**Finding the biaxial strain in the (0001) plane at which Al2GaSb2As (P3m1) reaches a given maximum zone-centre phonon frequency without LO shift**

The task is to determine at which biaxial strain in the (0001) plane the maximum zone-centre phonon frequency without LO shift of Al2GaSb2As (P3m1) comes to 346.6 cm⁻¹ within 0.5 cm⁻¹. Each run is a PBE calculation in the unnamed plane-wave code. We are restricted to the settings -2.25, -1.5, -0.75 and 0 %, and no other runs can be performed.

Starting at -0.75 %, we find 343.5 cm⁻¹.

We are below the target and do not yet know the direction to move in, so we calculate at -1.5 % as well and get 346.4 cm⁻¹. The result lies within the tolerance, and the search for 346.6 cm⁻¹ is complete after two runs.